# Search over pressure for a chosen lattice parameter b of TiV3O8 (P2/m)

The target was a lattice parameter b of 2.814 Å for TiV3O8 (P2/m), within 0.002 Å, reached by varying the pressure. The calculations used PBEsol in VASP 6.6.1. Runs were possible only at 0, 5, 10 and 15 GPa.

The search started at 0 GPa, which gave 2.843 Å.

The last value came out too high. As pressure usually shortens the lattice parameters, the appropriate side was clear, and 10 GPa produced 2.815 Å. That met the target of 2.814 Å within the tolerance, which closed the search.